Pressure required for a given density of CdSnSeS (P4/mmm)

The aim is to find the pressure at which the density of CdSnSeS (P4/mmm) reaches 5.981 g/cm³, within 0.020 g/cm³. This is determined with PBE calculations in Quantum ESPRESSO 7.5. Runs are available at 0, 1, 2, 3 and 4 GPa and at no intermediate or further settings.

At 0 GPa, the first calculation gives 5.880 g/cm³.

Because pressure raises the density, a value that is too low indicates which side to search. The next setting was 1 GPa, and the result was 5.979 g/cm³.

This is within the tolerance, so the search ends after two runs.